# Setting the lattice parameter a of CdO (rock salt) by variation of pressure

Calculations with PBE, performed in GPAW, were used to establish at which pressure the lattice parameter a of CdO (rock salt) came to 4.68 Å within a tolerance of 0.01 Å. Runs were possible only at the following settings: 0, 2, 4, 6 and 8 GPa.

The search began at 6 GPa, where the result was 4.70 Å.

The current value was too high, and because pressure usually shortens the lattice parameters, the search turned to the side this implied. At 8 GPa the result was 4.68 Å.

This value satisfied the tolerance set for the target, and the search finished after two runs in total.